Which of the crystals that contain gallium has the wanted maximum atomic spin moment

The task is to find which of 9 crystals that contain gallium has a maximum atomic spin moment of 3.9 μB, give or take 0.2 μB. Each candidate is calculated in turn with LDA (VWN), using FLEUR MaX-R8.1. The crystal structures used here had been relaxed beforehand with a different method, PBEsol.

Here is the density of states near the Fermi level for each candidate, as found in earlier calculations.

\begin{tabular}{lr}
\hline
candidate & DOS within 0.2 eV of the Fermi level (states/eV per atom) \\
\hline
GaCo3Ge2 (P6/mmm) & 0.89 \\
GaFe3 (Cu3Au type) & 0.60 \\
V3Ga (Pm-3n) & 1.89 \\
Mn6GaSnC2 (P4/mmm) & 0.80 \\
CrGa4 (Immm) & 0.35 \\
Mn2GaB (Pmn2\_1) & 0.76 \\
MnGaSe2Br (P2/m) & 0.28 \\
MnGaSe2I (P2/m) & 0.37 \\
Ga2Fe6C (P4/mmm) & 0.87 \\
\hline
\end{tabular}

Previous results for crystals that contain gallium point to a pattern. Those with a higher density of states near the Fermi level tend to have a smaller maximum atomic spin moment, and this pattern steers the search.

The first candidate is Ga2Fe6C, whose maximum atomic spin moment comes out at 2.1 μB. This is too low, so the next candidate should have a lower density of states near the Fermi level: MnGaSe2Br, with 0.28 states/eV per atom. It gives 4.0 μB. That result lies within the tolerance, which makes this crystal the one being sought. The search ends after two runs.